# Screening crystals that contain bismuth for a target formation energy

Calculations with r2SCAN+D3(BJ) in VASP 6.6.1, done for one candidate at a time, are used to find which of 10 crystals that contain bismuth has a formation energy of −1.083 eV/atom, within 0.030 eV/atom. Earlier calculations give the following values of volume per atom for the candidates.

| candidate | volume per atom (Å³) |
|---|---|
| Zn3Bi2S2Cl8 (C2/m) | 23.634 |
| Bi6Te3SeS5 (Cm) | 29.229 |
| SrBiS2F (P4/nmm) | 22.577 |
| InBi2SbTe6 (Cm) | 33.629 |
| Bi3SbTe3SeS2 (Cm) | 30.465 |
| Bi4Te3O3 (R3m) | 24.189 |
| Bi5SbS9 (Cm) | 25.860 |
| Bi4SeS3Cl4 (Pm) | 26.450 |
| Bi2SeSCl2 (Pmc2_1) | 27.258 |
| Bi3SbTe5S (Cm) | 33.089 |

In earlier results for crystals that contain bismuth, those with a larger volume per atom were mostly the ones with a higher formation energy. This is used to pick the next candidate.

The first candidate is Bi4SeS3Cl4, with a formation energy of −0.825 eV/atom. The next candidate, Bi4Te3O3, has a smaller volume per atom (24.189 Å³), as the last result was too high. It gives −0.555 eV/atom. The result for Bi4Te3O3 moved away from the target, against the rule of thumb, so the volume per atom is not all that counts. The search continues. With the value above the target, SrBiS2F is tried next for its smaller volume per atom of 22.577 Å³. The result is −2.066 eV/atom. The last two results, joined by a straight line, point to a volume per atom of about 23.626 Å³. Taking Zn3Bi2S2Cl8 (23.634 Å³), the closest remaining, gives −1.080 eV/atom. Since the result falls within the tolerance of the target, this crystal is the answer and the search ends.